**A search over share of Au replaced by In for a target density of states near the Fermi level in Au (bcc)**

For Au (bcc), we look for the share of Au replaced by In that gives a density of states near the Fermi level of 0.427 states/eV per atom, accepting a deviation of 0.010 states/eV per atom. The runs are done with VASP at the OFR2 level. The runs can only be carried out at the following settings: 0, 25, 50, 75 and 100 %.

We start at 100 % and obtain 0.497 states/eV per atom.

Because the opening run was made at an extreme setting and already gave a value that is too high, the search can only move in one direction. We continue with 75 %, which yields 0.420 states/eV per atom.

That is close enough to the target, and no further run is needed.